**Tuning the transverse strain of Si (diamond) by strain along [111] under uniaxial stress**

For Si (diamond), the strain along [111] under uniaxial stress is sought at which the transverse strain equals −0.34 % to within 0.04 %. The runs use modified Tersoff in LAMMPS. Calculations can be done at -2, -1, +1 and +2 % and at no other setting.

Starting at +1 %, the result is −0.18 %. It is known that a crystal that is stretched in one direction usually shrinks across it. With the current value too high, the search continues at +2 %, which yields −0.35 %. This is within the tolerance, and the search ends.